Target: a band gap of 3.115 eV, with a tolerance of 0.200 eV, from a pool of 9 crystals that contain germanium. We calculate candidates one by one with optB88-vdW in VASP. The atoms sit where a prior r2SCAN relaxation put them.

This table gives the known mean atomic mass for every candidate.

```
candidate          mean atomic mass (u)
K2GeF6 (Fm-3m)                    29.42
Ag2GePbTe4 (Ama2)                125.75
Zr4NiPt3Ge4 (R3m)                108.28
W2GeSn3 (Cm)                     132.74
La2SiGeO7 (Cm)                    44.59
Pd2Pt2Si3Ge (Pm)                  94.99
Ge3Sn (P2_1/m)                    84.15
ZrSi3Ge2N8 (Cc)                   30.91
NiPdGe2 (Pmn2_1)                  77.59
```

The choice follows a trend seen for crystals that contain germanium. Earlier results show that a higher mean atomic mass mostly comes with a smaller band gap. For K2GeF6, the first candidate, the band gap is 6.373 eV. That is too high, so the next pick has a higher mean atomic mass: Ge3Sn, at 84.15 u. It gives 0.000 eV. Below the target, so a lower mean atomic mass is next: ZrSi3Ge2N8 with 30.91 u. Result: 2.978 eV. This is the crystal we were after, found after three runs.